From 11 crystals of two elements, a crystal with a minimum direct gap of 1.86 eV, within 0.05 eV, is to be found. Candidates are calculated singly with TASK in GPAW. The crystal structures were relaxed with PBE+D3(BJ) before these calculations.

The mean atomic mass, already known for each candidate, is listed below.

<table>
<tr><th>candidate</th><th>mean atomic mass (u)</th></tr>
<tr><td>GaSe (R3m)</td><td>74.35</td></tr>
<tr><td>ZrS2 (CdI2 type)</td><td>51.78</td></tr>
<tr><td>MoSe2 (P6_3/mmc)</td><td>84.63</td></tr>
<tr><td>SeBr4 (P2_12_12_1)</td><td>79.72</td></tr>
<tr><td>InTe (R3m)</td><td>121.21</td></tr>
<tr><td>Sb2S3 (R-3m)</td><td>67.94</td></tr>
<tr><td>InSe (R3m)</td><td>96.90</td></tr>
<tr><td>ZrSe2 (CdI2 type)</td><td>83.06</td></tr>
<tr><td>SnS2 (CdI2 type)</td><td>60.94</td></tr>
<tr><td>InS (R3m)</td><td>73.44</td></tr>
<tr><td>Sb2Se3 (R-3m)</td><td>96.09</td></tr>
</table>

Among crystals of two elements, a higher mean atomic mass has mostly been found together with a smaller minimum direct gap in earlier calculations, and the search is guided accordingly.

1. For InTe, the first candidate, the minimum direct gap comes out as 1.12 eV.
2. Since the value is too low, InSe is calculated next for its lower mean atomic mass of 96.90 u. The result is 1.35 eV.
3. The result is too low. ZrSe2, whose mean atomic mass is lower at 83.06 u, follows and gives 1.62 eV.
4. The linear estimate based on the last two results is a mean atomic mass of 70.76 u. InS, with 73.44 u, is the closest candidate left, and 1.84 eV is obtained.

A value of 1.84 eV is obtained for InS, meeting the target of 1.86 eV. Four runs were needed in total.